Search for a target Debye temperature among crystals of space group C2

This section searches 8 crystals of space group C2 for a Debye temperature of 357 K, with a tolerance of 20 K. The Debye temperature of each candidate is computed in turn with UPET at the PET-OMAD-S level. Values of the volume per atom from earlier calculations are available for the candidates and are summarised below.

| candidate | volume per atom (Å³) |
|---|---|
| ScInSi2O7 | 11.783 |
| Al4GaInAs2P4 | 21.942 |
| Si8Ge2SnC | 19.360 |
| Mg2Ge2SbAs2P | 25.320 |
| AlIn3Hg2Se8 | 27.653 |
| TaNb3N4 | 10.674 |
| Si3GeSnC3 | 13.756 |
| AlGa2In3Sb6 | 31.583 |

Among crystals of space group C2, a larger volume per atom has mostly gone together with a lower Debye temperature in earlier results, and the choice was made accordingly.

For the first candidate, AlIn3Hg2Se8, the result is 179 K. The value is below the target, and Al4GaInAs2P4, with a smaller volume per atom of 21.942 Å³, is tried next. It gives 386 K. Too high a value calls for a larger volume per atom. The next candidate, Mg2Ge2SbAs2P with 25.320 Å³, gives 264 K. Based on the results and the rule used to guide the search, the crystal sought should have a volume per atom between 21.942 Å³ and 25.320 Å³. None of the remaining candidates falls within these limits, so the search was stopped. The nearest value came from Al4GaInAs2P4 (386 K).